# Finding the strain along [001] under uniaxial stress that gives Si3GeSn2N8 (Pm) its target volume per atom

The question for Si3GeSn2N8 (Pm) is at which strain along [001] under uniaxial stress its volume per atom reaches 12.77 Å³, within 0.01 Å³. We are answering it with PBE calculations in VASP 6.6.1. The available settings are -2.4, -1.2, 0, +1.2 and +2.4 %, and nothing in between can be run.

At 0 %, the starting point, the result is 12.65 Å³. So far the result is too low. Since stretching a crystal usually gives it more volume, we moved to +2.4 % next, and that gave 12.79 Å³. Since the target falls between what we got at 0 % and at +2.4 %, the next run is at +1.2 %, between the two. The result is 12.72 Å³. This search finds no suitable setting. The results for +1.2 % and +2.4 %, which are neighbours, enclose 12.77 Å³ without either falling inside the tolerance. +2.4 % gets closest, with 12.79 Å³, and a linear interpolation suggests about +2.1 % would be needed.